# Which of the crystals that contain magnesium has the elastic constant C33 we are after?

We have 14 crystals that contain magnesium and want the one with an elastic constant C33 of 77 GPa, allowing 8 GPa. The elastic constant C33 is calculated with r2SCAN in the unnamed code for one candidate at a time. Earlier calculations give the formation energy of each candidate, listed in the table below.

| candidate | structure | formation energy (eV/atom) |
|---|---|---|
| LiMgBi | P4/nmm | −0.45 |
| MgO | wurtzite | −2.86 |
| MgHf2ZnO6 | R3 | −3.12 |
| Mg6TeSe5 | P3m1 | −1.39 |
| MgTiO3 | R-3 | −3.24 |
| Mg5ZnSe6 | P4/mmm | −1.30 |
| MgZn2Se3 | P3m1 | −1.04 |
| MgZn2S3 | P3m1 | −1.21 |
| MgCdHgSe3 | P3m1 | −0.82 |
| MgGa2Te4 | I-4 | −0.60 |
| LaMg7 | P4/mmm | −0.04 |
| Mg2ZnCdO4 | P4/mmm | −2.06 |
| MgZn2O3 | P3m1 | −2.04 |
| LiMgC12 | P6/mmm | 0.01 |

We pick candidates with one trend in mind. In earlier results for crystals that contain magnesium, a higher formation energy mostly came with a lower elastic constant C33.

1. Our first run is for Mg5ZnSe6, which gives 125 GPa.
2. We need a lower result, which points to a higher formation energy. MgGa2Te4, with −0.60 eV/atom, gives 45 GPa.
3. The last two results, joined by a straight line, point to a formation energy of about −0.88 eV/atom. Among those left, MgCdHgSe3 is closest at −0.82 eV/atom. It gives 79 GPa.

This lies within the tolerance of the target, so we have found our crystal.